**Finding the biaxial strain in the (0001) plane that gives LiF (wurtzite) a chosen mean nearest-neighbour distance**

Calculations with PBEsol in VASP are used to find out at which biaxial strain in the (0001) plane the mean nearest-neighbour distance of LiF (wurtzite) equals 1.874 Å, within 0.001 Å. Only the following settings are available for runs: -2, -1, 0, +1 and +2 %.

The first run, at +1 %, gives 1.870 Å.

Our current result is too low. We know that stretching a crystal usually moves its atoms apart, and this tells us to move to +2 %. There the value is 1.875 Å.

That is within the tolerance, and the search is complete.